We want to know at which biaxial strain in the (0001) plane the mean nearest-neighbour distance of GaSe (P6_3/mmc) reaches 2.459 Å, within 0.001 Å. We answer this with SevenNet-l3i5+D3(BJ) calculations in SevenNet. Runs are available at -1, 0, +1 and +2 % and at no other settings.

The first run, at +1 %, gives 2.465 Å.

The value obtained so far is too high. Since stretching a crystal usually moves its atoms apart, the next run uses 0 %, which gives 2.458 Å.

With this result inside the tolerance, we stop after two runs.